This page tracks a search among 10 crystals of space group P31m that contain sulfur. The goal is a maximum zone-centre phonon frequency without LO shift of 178.2 cm⁻¹, give or take 5.0 cm⁻¹. Candidates are calculated one by one with PET-OMat-S in UPET 0.3.1.

Each candidate comes with a known mean atomic mass, shown here.

| candidate | mean atomic mass (u) |
|---|---|
| MgCd5SeS5 | 68.8 |
| Zn6Te3SeS2 | 76.5 |
| ZnCd5SeS5 | 72.2 |
| Hg3SeS2 | 124.1 |
| Zn3Pb3TeSe3S2 | 103.9 |
| Cd6Te3SeS2 | 100.0 |
| Zn3Cd3TeSe3S2 | 80.2 |
| Pb3SeS2 | 127.4 |
| Mg3Zn3TeSe3S2 | 58.1 |
| Pb6Te3SeS2 | 147.4 |

We pick candidates using earlier results for crystals of space group P31m that contain sulfur. In that group, a higher mean atomic mass mostly means a lower maximum zone-centre phonon frequency without LO shift.

For Pb3SeS2, the first candidate, we get 200.1 cm⁻¹. Too high. We move to a higher mean atomic mass and try Pb6Te3SeS2 (147.4 u). The result is 178.5 cm⁻¹. This crystal meets the target of 178.2 cm⁻¹ within the tolerance. We stop here, after two runs.